### Finding a crystal with the right mean nearest-neighbour distance among crystals of space group P6_3mc that contain sulfur

We have 14 crystals of space group P6_3mc that contain sulfur, and we want the one whose mean nearest-neighbour distance comes to 2.509 Å, give or take 0.040 Å. Each candidate gets its own PBEsol calculation in VASP 6.6.1.

To guide the choice we have the mean atomic mass for all candidates, as listed here.

```
candidate	mean atomic mass (u)
Zn2SeS	60.4
Zn2CdS3	56.6
Cd2SeS	84.0
ZnPbS2	84.2
AuCSN	63.8
Zn3SeS2	56.5
CuCSN	30.4
Li2SO	15.5
Zn2TeS	72.6
Cd2TeS	96.1
Li2SeS	31.2
ZnHg3S4	99.4
Zn3HgS4	65.6
CdS	72.2
```

To choose the next candidate, we lean on earlier results for crystals of space group P6_3mc that contain sulfur, which show that those with a higher mean atomic mass mostly have a larger mean nearest-neighbour distance.

We start with Zn2CdS3, and its mean nearest-neighbour distance comes out as 2.351 Å. With the value below the target, Zn3HgS4 is tried next for its higher mean atomic mass of 65.6 u. The result is 2.350 Å. That went the wrong way: Zn3HgS4 took us away from the target. The mean atomic mass is only a rough guide. As the result falls short of the target, CdS, with a higher mean atomic mass of 72.2 u, is calculated next and gives 2.525 Å. This is the crystal we were looking for, so the search ends here.